To find the biaxial strain in the (100) plane that gives BaTiO3 (P4mm) a maximum zone-centre phonon frequency without LO shift of 510 cm⁻¹ (within 1 cm⁻¹), I ran the unnamed code with PBEsol at several settings. The calculations can only be done at -1, -0.5, 0, +0.5 and +1 %, so those are the values to pick from.

First I tried 0 %. The result was 519 cm⁻¹. That was above the target, and one run can't show the direction. A second run at +1 % gave 532 cm⁻¹. A straight line through the two latest results hits the target near -0.69 %. The nearest setting is -0.5 %, and there the result was 514 cm⁻¹. From the last two runs, a linear estimate gives roughly -0.83 %. So I ran -1 %, the nearest setting. That gave 510 cm⁻¹. This lies within the tolerance of the target. The search took four runs.